The volume per atom of crystals that contain niobium: a targeted screening

The volume per atom of 11 crystals that contain niobium is to be calculated with SevenNet-l3i5 in SevenNet 0.13.0, one candidate at a time, until one meets 9.995 Å³ within 0.200 Å³.

The table below gives the known mean atomic mass of each candidate.

```
candidate   structure  mean atomic mass (u)
TiTaNbSi3        I4mm                  67.7
NbAlO4         I4_1/a                  30.6
NbW              Cmmm                 138.4
LuNbGe2O8       I-4m2                  45.1
Nb6HgSn          Pm-3                 109.6
NbO2             C2/m                  41.6
Sc2TaNbRu4     P4/mmm                  96.0
TaNbP2             Pc                  84.0
HfNbCN            R3m                  74.4
NbPt4W6Mo          Pm                 172.7
CsLaNb2O7      P4/mmm                  51.8
```

Earlier results for crystals that contain niobium show that those with a higher mean atomic mass mostly have a larger volume per atom, and this guided the choice of candidates.

We begin with NbW, which gives 17.068 Å³. This is too high, so a crystal with a lower mean atomic mass comes next: NbAlO4, whose mean atomic mass is 30.6 u. It gives 10.021 Å³. This crystal therefore meets the target of 9.995 Å³, which completes the search after two runs.